Finding the pressure that gives ZrTiSi2 (Pmmn) the wanted lattice parameter a

Here we search for the pressure that gives ZrTiSi2 (Pmmn) a lattice parameter a of 3.628 Å, within 0.003 Å. Each run is a calculation with PBEsol in GPAW. One practical point before we go on: calculations can be done only at 0, 4, 8 and 12 GPa.

The first run, at 12 GPa, gives 3.610 Å. The value so far is too low. Since pressure usually shortens the lattice parameters, the next run uses 4 GPa, and it gives 3.650 Å.

With a straight line through the two latest results, we expect the target near 8.4 GPa. The nearest setting we have is 8 GPa, and there we get 3.629 Å. This falls within the tolerance, so the search is finished.